## Finding a crystal with a wanted effective hole mass among crystals of space group C2/c

Which of 12 crystals of space group C2/c has an effective hole mass of 0.98 mₑ, within 0.20 mₑ? We calculate the effective hole mass for one candidate at a time with PBEsol in Quantum ESPRESSO 7.5.

The table below shows the band gap of each candidate, as found in earlier calculations.

<table>
<tr><th>candidate</th><th>band gap (eV)</th></tr>
<tr><td>NaCdBO3</td><td>2.026</td></tr>
<tr><td>NbAlO4</td><td>2.651</td></tr>
<tr><td>Nb2O5</td><td>2.595</td></tr>
<tr><td>GaCuSi2O6</td><td>2.075</td></tr>
<tr><td>AlAuO3</td><td>1.272</td></tr>
<tr><td>Ta2O5</td><td>3.142</td></tr>
<tr><td>ScCuSi2O6</td><td>2.748</td></tr>
<tr><td>MgZnSi2O6</td><td>4.050</td></tr>
<tr><td>Sc3InN4</td><td>1.012</td></tr>
<tr><td>InCuW2O8</td><td>0.688</td></tr>
<tr><td>SbO2</td><td>2.216</td></tr>
<tr><td>VAg3O4</td><td>0.790</td></tr>
</table>

In crystals of space group C2/c, a larger band gap tends to come with a larger effective hole mass. Earlier results show this, and it steers the next pick. We start with NaCdBO3, which gives 1.50 mₑ. The result exceeds the target, so a smaller band gap is needed. AlAuO3 has 1.272 eV and gives 1.70 mₑ. AlAuO3 breaks the rule, since its result moved away from the target. The band gap alone does not decide. We continue. Since the value is too high, the next candidate has a smaller band gap. That is VAg3O4, with 0.790 eV. Its result is 1.11 mₑ. The target was 0.98 mₑ, and this crystal meets it. We stop after three runs.